# A search among crystals that contain sulfur for a given longitudinal speed of sound

Among 12 crystals that contain sulfur, the target is a longitudinal speed of sound of 5.39 km/s to within 0.07 km/s. Calculations use PET-OMat-S in UPET and treat one candidate at a time.

For each candidate, the mean nearest-neighbour distance is known from earlier calculations:

\begin{tabular}{lr}
\hline
candidate & mean nearest-neighbour distance (Å) \\
\hline
In2SeS (Pmn2\_1) & 2.5874 \\
CoCu2SnS4 (C2) & 2.3017 \\
Cd3Ni3S4 (Pm) & 2.3089 \\
CdSnPbS3 (P3m1) & 2.8550 \\
Cd2TeS (P4/mmm) & 2.9099 \\
NiS (P4\_2/mmc) & 2.1964 \\
Pb2SeS (R-3m) & 3.0369 \\
LiCu4S4 (P-3m1) & 2.2723 \\
ZnCd5Se4S2 (P3m1) & 2.5865 \\
ZnCd9Hg2S12 (Cm) & 2.5266 \\
SrAg2S2 (I4\_1/amd) & 2.5111 \\
GaCuSeS (Cc) & 2.3402 \\
\hline
\end{tabular}

Earlier results for crystals that contain sulfur show that those with a larger mean nearest-neighbour distance mostly have a lower longitudinal speed of sound. This guides the choice of candidates.

Candidate 1, GaCuSeS, yields 4.71 km/s.

Too low. Next is NiS, whose mean nearest-neighbour distance is smaller at 2.1964 Å. Result: 5.43 km/s.

This value matches the target of 5.39 km/s within the tolerance, so the search ends with this crystal.